At which pressure does the lattice parameter c of Al12CuAgIr2 (P3m1) come to 15.32 Å, within 0.04 Å? This question is addressed by PET-MAD-S 1.6 calculations performed with UPET 0.3.1. Runs are available exclusively at 0, 5, 10, 15 and 20 GPa, and no intermediate settings were examined.

The search begins at 5 GPa, where the value is 15.54 Å. The result to date is too high. It is established that pressure usually shortens the lattice parameters, so the search continues with 15 GPa, for which a value of 15.17 Å is obtained. The last two runs, joined by a straight line, indicate a setting of about 10.9 GPa. The nearest available choice is 10 GPa, returning 15.34 Å. As this matches 15.32 Å within the tolerance, the procedure is complete after three runs.